Finding a target minimum direct gap among crystals that contain phosphorus

Using VASP with rSCAN, candidates from 11 crystals that contain phosphorus are calculated one by one until one has a minimum direct gap of 0.286 eV within 0.060 eV. Structures used here were relaxed beforehand with PBE.

For guidance, the known mean atomic mass of each candidate appears in the following table.

```
candidate         mean atomic mass (u)
ScAlP2 (R3m)                      33.5
Al6Sb3AsP2 (Cm)                   55.3
AlGaSbP (R3m)                     62.4
AlGa4As4P (Cm)                    63.7
AlGa2P2N (Cm)                     40.4
AlGa4P5 (I-4m2)                   46.1
Al2Ga6P7N (Pm)                    43.9
In2AsP (R3m)                      83.9
Al3InP4 (P3m1)                    40.0
Li2PdP2O7 (Imma)                  24.5
Ga2AsP (R3m)                      61.3
```

Among crystals that contain phosphorus, earlier results show that a higher mean atomic mass mostly goes with a smaller minimum direct gap, and the choice follows this.

With AlGa4As4P as the starting point, the result is 1.163 eV. That is too high, so a crystal with a higher mean atomic mass is next: In2AsP, whose mean atomic mass is 83.9 u. It gives 0.280 eV. The search ends here, after two runs: this crystal meets the target, 0.286 eV.